This search looks among 13 crystals that contain germanium for a volume per atom of 13.50 Å³, within 0.50 Å³, calculating one candidate at a time with MACE-MPA-0 in MACE 0.3.16. Below, the known mean atomic mass is given for each candidate.

\begin{tabular}{lr}
\hline
candidate & mean atomic mass (u) \\
\hline
Ge3PbTe2Se2 (C2/m) & 104.8 \\
Zr6GeSnC6 (R3m) & 57.9 \\
Gd2MgGe2 (P4/mbm) & 96.8 \\
Si2Ge2SnC (P3m1) & 55.4 \\
Ge3Sn (Cmmm) & 84.1 \\
ZrNbGeO6 (P3m1) & 39.2 \\
Ba2MoGeO6 (P4/mmm) & 53.9 \\
ZrCuGe2 (P4/nmm) & 75.0 \\
Ti2NiSi2Ge (C2) & 47.2 \\
ScInGeSe4 (I-4m2) & 78.3 \\
Fe6Ge2C (P-62m) & 54.7 \\
Hf2SiGeO8 (P2/c) & 48.8 \\
Co2Pt2SiGe3 (Pm) & 94.3 \\
\hline
\end{tabular}

The choice is guided by earlier results for crystals that contain germanium: those with a higher mean atomic mass mostly have a larger volume per atom. Starting with Ge3Sn, the volume per atom comes out as 22.10 Å³. Too high. Next comes Hf2SiGeO8, whose mean atomic mass is lower at 48.8 u, and it gives 11.43 Å³. From a linear estimate through the last two results, the target lies near a mean atomic mass of 55.6 u. The closest remaining candidate is Si2Ge2SnC, at 55.4 u, giving 19.94 Å³. Ba2MoGeO6 follows, as its mean atomic mass of 53.9 u is lower and the last result was too high. The result is 13.49 Å³. This matches the target of 13.50 Å³ within the tolerance, and after four runs the crystal sought has been found.